# A search over crystals of space group Immm for a target band gap

Among 10 crystals of space group Immm, which one has a band gap close to 4.17 eV? We accept anything within 0.10 eV. Each run is an HSE06@PBE calculation in GPAW. Before these calculations, the crystal structures had been relaxed. The method for that was PBEsol.

For each candidate, the mean atomic mass is already known. Here it is:

| candidate | mean atomic mass (u) |
|---|---|
| K2PdSe2 | 69 |
| Hf3SnO8 | 65 |
| Y4InN5 | 54 |
| HfSiGe2O8 | 40 |
| Hf3GeO8 | 61 |
| Si2GeSnO8 | 31 |
| Pb5SeS4 | 124 |
| KNaBi8I2O12 | 91 |
| Hf3SiO8 | 58 |
| Rb2PtTe2 | 124 |

For crystals of space group Immm, a higher mean atomic mass mostly goes with a smaller band gap. That is what earlier results show. So it guides which candidate we pick. We start with K2PdSe2. The result is 1.47 eV. That is too low. So we want a crystal whose mean atomic mass is lower. We take Si2GeSnO8, with a mean atomic mass of 31 u. It gives 4.40 eV. The last two results define a straight line. That line reaches the target near a mean atomic mass of 34 u. So we take HfSiGe2O8, at 40 u, and get 4.18 eV. That is close enough to the target. This crystal is the one, and it took three runs to find.